# Strain along [001] under uniaxial stress as a control on the density of Co2NiS4 (spinel)

For Co2NiS4 (spinel), the question is which strain along [001] under uniaxial stress yields a density of 4.947 g/cm³ within 0.005 g/cm³. Calculations with PET-OMat-S, carried out in UPET, provide the answer. Calculations are available only at the following settings: -3, -1.5, 0, +1.5 and +3 %.

Starting at 0 %, the result is 4.971 g/cm³. The current value is too high, and the physics offers a clear guide here: stretching a crystal usually lowers its density. Following this, the search turns to +3 %, where the value is 4.913 g/cm³. From a linear estimate based on the last two runs, the target should lie near +1.2 %. A run at the nearest available setting, +1.5 %, gives 4.944 g/cm³. The value falls within the tolerance, and the search stops here, having used three runs.

Taken together, the runs described above are shown in the table that follows, in the order they were completed.

```
strain (%)  density (g/cm³)
0                     4.971
3                     4.913
1.5                   4.944
```